Finding the right minimum direct gap among crystals that contain tin

To find which of 13 crystals that contain tin has a minimum direct gap of 0.507 eV within 0.100 eV, we run r2SCAN calculations in VASP, one candidate at a time. We used crystal structures relaxed earlier with PBEsol. Below we list the mean atomic mass, which is already available for all candidates.

\begin{tabular}{lrr}
\hline
candidate & structure & mean atomic mass (u) \\
\hline
Sn2SN2 & Immm & 59 \\
WSn2 & P6\_222 & 140 \\
Mg2GeSnO6 & Cm & 34 \\
La2Sn2O7 & Fd-3m & 57 \\
Si3GeSn2 & Imm2 & 66 \\
SnS2 & I-42d & 61 \\
TaSn2BiO6 & Fm-3m & 72 \\
HfSn3O8 & P-4m2 & 55 \\
SiSn3C4 & P-43m & 54 \\
HfSn3O8 & Cm & 55 \\
Ti2SnPb3O9 & Cmm2 & 65 \\
Sn2SeS3 & Imm2 & 69 \\
BaZr2SnO6 & Pmm2 & 53 \\
\hline
\end{tabular}

Looking at earlier results for crystals that contain tin, a higher mean atomic mass usually comes with a smaller minimum direct gap. The search makes use of this.

The first candidate is Sn2SeS3, with a minimum direct gap of 0.954 eV. With the result above the target, we try TaSn2BiO6, whose mean atomic mass of 72 u is higher. Its result is 0.850 eV. The last result is too high, which points to a crystal with a higher mean atomic mass. For WSn2, with 140 u, we get 0.564 eV. This is the crystal we were looking for, so the search stops here.